Calculations with PBEsol, done in VASP 6.6.1, are used to find the biaxial strain in the (001) plane at which the density of Y2Sc5GaN8 (P4/mmm) comes to 5.188 g/cm³, within a tolerance of 0.010 g/cm³. For reference, the available settings are -2, -1, 0, +1 and +2 %, and no others.

At 0 %, the first calculation yields 5.113 g/cm³. The value so far is too low. Since stretching a crystal usually lowers its density, the next run moves to −2 %, which gives 5.259 g/cm³. A linear estimate based on the two most recent runs points to about −1.0 %. Running at the nearest setting, −1 %, gives 5.185 g/cm³. That is close enough to the target of 5.188 g/cm³, and the search stops here.